# Which of the crystals of space group I-4 that contain oxygen has the minimum direct gap we want

The task is to find, among 10 crystals of space group I-4 that contain oxygen, one with a minimum direct gap of 6.04 eV, give or take 0.10 eV. Candidates are calculated one by one with HSE06@PBE in GPAW 26.7.0. The crystal structures had already been relaxed with r2SCAN before these calculations were made. What we do know beforehand is the mean atomic mass of every candidate, as follows.

```
candidate,mean atomic mass (u)
Hf2NbAlO8,50.4
GaPO4,27.4
AlPO4,20.3
BPO4,17.6
AlNO4,17.5
KLaZrSnO6,48.4
LuHf2TaO8,70.1
LiLaZrHfO6,51.2
LaHf2TaO8,67.1
Ba2WTeO8,59.5
```

Looking at earlier results for crystals of space group I-4 that contain oxygen, a higher mean atomic mass generally comes with a smaller minimum direct gap. This trend, limited to crystals of space group I-4 that contain oxygen, shapes the search.

The first candidate is BPO4, with a minimum direct gap of 9.79 eV.

The last result is too high. Going to a higher mean atomic mass means LaHf2TaO8, with 67.1 u, and its result is 5.88 eV.

That is too low, so the next candidate should have a lower mean atomic mass: Ba2WTeO8, with 59.5 u. It gives 5.00 eV.

Here the rule of thumb fails: the value for Ba2WTeO8 moves away from the target, so the mean atomic mass cannot be all that matters. The search carries on. To bring the value up, the next choice has a lower mean atomic mass: KLaZrSnO6, at 48.4 u, giving 5.98 eV.

With that result, the search has found its crystal, after four runs.